The task is to find the pressure at which InBN2 (R3m) has a volume per atom of 10.352 Å³, within 0.020 Å³, using r2SCAN in VASP. Calculations are available only at the following settings: 0, 2, 4 and 8 GPa.

At 8 GPa, the first run yields 10.147 Å³. Because pressure lowers the volume per atom and the value so far is too low, 2 GPa is the setting to try next. It gives 10.471 Å³. A straight line through the last two runs reaches the target at about 4.2 GPa. The nearest available setting, 4 GPa, gives 10.357 Å³. The value falls inside the tolerance around the target, 10.352 Å³, and the search ends.